# Searching crystals that contain hafnium for a target volume per atom

The question here is which of 14 crystals that contain hafnium has a volume per atom of 20.5 Å³, to within 0.4 Å³. We calculate the volume per atom for one candidate at a time with r2SCAN in VASP 6.6.1.

For every candidate, the mean atomic mass is known in advance and is listed below.

| candidate | structure | mean atomic mass (u) |
|---|---|---|
| ZrHf2TiSi4 | Pm | 76.1 |
| Hf2TiCN2 | P3m1 | 74.1 |
| Hf4NiPt3Ge4 | R3m | 137.4 |
| ZrHf2Ga | Pmm2 | 129.5 |
| HfTi2Si3 | Cmmm | 59.7 |
| HfTi3AlN3 | P-6m2 | 48.9 |
| La2HfSe2N2 | P-6m2 | 91.8 |
| ZrHfTi2N4 | Cmmm | 52.7 |
| HfPtSn | half-Heusler | 164.1 |
| HfTi2TaSi4 | Pmmm | 70.9 |
| Sr3Hf2TiO9 | P4/mmm | 54.1 |
| Hf5Ge3 | P6_3/mcm | 138.8 |
| HfSnPb2O6 | P4mm | 80.8 |
| Hf3P4 | C2/m | 94.2 |

For crystals that contain hafnium, previous results suggest that the volume per atom is usually larger when the mean atomic mass is higher. This steers the search.

A first calculation, for HfTi2Si3, yields a volume per atom of 15.5 Å³. Too low, then, so we look for a higher mean atomic mass and pick Hf3P4 (94.2 u). The result is 20.3 Å³. This is the crystal we were looking for, so the search ends here.